## Matching a set Debye temperature: survey of crystals that contain tungsten

The task is to find which of 10 crystals that contain tungsten has a Debye temperature of 523 K, to within 8 K. The Debye temperature is calculated for one candidate at a time with PET-OMat-S in UPET.

The table below lists the mean nearest-neighbour distance of every candidate, as obtained in earlier calculations.

<table>
<tr><th>candidate</th><th>structure</th><th>mean nearest-neighbour distance (Å)</th></tr>
<tr><td>Nb3WO8</td><td>Pmmm</td><td>2.04</td></tr>
<tr><td>Co5RuW2</td><td>Amm2</td><td>2.53</td></tr>
<tr><td>Au7W</td><td>Fm-3m</td><td>2.93</td></tr>
<tr><td>WP</td><td>I4_1md</td><td>2.47</td></tr>
<tr><td>MnAl2W</td><td>P4/mmm</td><td>2.74</td></tr>
<tr><td>Ta2NbWO8</td><td>C2/m</td><td>2.04</td></tr>
<tr><td>TaW4</td><td>C2/m</td><td>2.75</td></tr>
<tr><td>WC</td><td>WC type</td><td>2.21</td></tr>
<tr><td>W5Mo2</td><td>C2/m</td><td>2.75</td></tr>
<tr><td>TaW3CN3</td><td>P3m1</td><td>2.18</td></tr>
</table>

In crystals that contain tungsten, earlier calculations show the Debye temperature tending to be lower when the mean nearest-neighbour distance is larger. Candidates are chosen with this in mind. We began with TaW4, which gives 325 K. The value falls short of the target. We therefore moved to TaW3CN3, whose mean nearest-neighbour distance is smaller at 2.18 Å, and obtained 492 K. Next comes Nb3WO8, chosen for its smaller mean nearest-neighbour distance of 2.04 Å because the last result was too low, and it yields 523 K. This crystal meets the requirement, and no further candidates need checking.